# Finding the biaxial strain in the (001) plane that gives Be2SiSnP4 (I-4) the wanted volume per atom

Our goal here: a volume per atom of 18.183 Å³ for Be2SiSnP4 (I-4), within 0.030 Å³, by choosing the right biaxial strain in the (001) plane. All runs are done with PBEsol in VASP. The available settings are 0, +1, +2 and +3 %. Nothing in between can be computed.

The first setting is +3 %, which gives 18.582 Å³.

It helps to remember that stretching a crystal usually gives it more volume. Our value is too high, so +2 % is the next setting on the right side, and it gives 18.382 Å³.

A linear estimate from the last two runs points to about +1.0 %. We take +1 %, the closest available setting, and get 18.175 Å³.

This is within the tolerance of the target, so the search stops here.